Locating the biaxial strain in the (001) plane at which ZnO (zinc blende) attains a given mean nearest-neighbour distance

The aim here is to find the biaxial strain in the (001) plane for which ZnO (zinc blende) has a mean nearest-neighbour distance of 1.9708 Å, within 0.0004 Å, using PBEsol calculations in SIESTA. Runs are limited to -2, -1, 0, +1 and +2 %, and no intermediate settings are available.

The initial calculation at 0 % yields 1.9728 Å. Physically, stretching a crystal usually moves its atoms apart. As the value so far is too high, the next run was made with -1 %, which yields 1.9706 Å. This agrees with the target of 1.9708 Å within the tolerance, and the search ends after two runs.